### Finding the pressure that gives Pd4SiGe (P-6m2) the wanted mean nearest-neighbour distance

Using MACE-MPA-0 in MACE 0.3.16, we look for the pressure at which Pd4SiGe (P-6m2) reaches a mean nearest-neighbour distance of 2.537 Å, allowing 0.002 Å either way. Runs can only be done at the following settings: 0, 3, 6 and 9 GPa.

The first result, at 3 GPa, is 2.554 Å.

Given that pressure usually brings the atoms closer together, and with the last value too high, the search moves on to 6 GPa. That run gives 2.541 Å.

The last step went the right way but not far enough, so we go further, to 9 GPa. It gives 2.530 Å.

The search ends without a match. The target of 2.537 Å lies between the results for 6 GPa and 9 GPa, which are neighbouring settings, but neither result is within the tolerance. The closest is 6 GPa with 2.541 Å. A straight line between the two results would reach the target at about 7.1 GPa.